In this section I look among 10 crystals of space group Imm2 for one whose Debye temperature is 431.57 K, to within 5.00 K. Each candidate was calculated in turn with MACE-MPA-0, using MACE. The table below gives the mean nearest-neighbour distance for each candidate, as obtained in earlier calculations.

```
candidate	mean nearest-neighbour distance (Å)
Ga5AsP4	2.3909
Al3Ga2AsP4	2.3896
Al4InAs2P3	2.4229
NbIrRu2O8	1.9926
Mg2Zn2CdS5	2.4284
Mg2GeH2O5	1.5299
CoNiIrSi6	2.3420
MgZn2Hg2S5	2.4184
Ga2In3P5	2.4576
TaNbSb2	2.8054
```

To choose among the candidates, I rely on a trend seen in earlier results for crystals of space group Imm2: where the mean nearest-neighbour distance is larger, the Debye temperature is mostly lower.

1. The first candidate is CoNiIrSi6, with a Debye temperature of 373.73 K.
2. Too low. The next choice is therefore NbIrRu2O8, with a smaller mean nearest-neighbour distance of 1.9926 Å. Its result is 429.06 K.

The search is over: this is the crystal that meets the target of 431.57 K.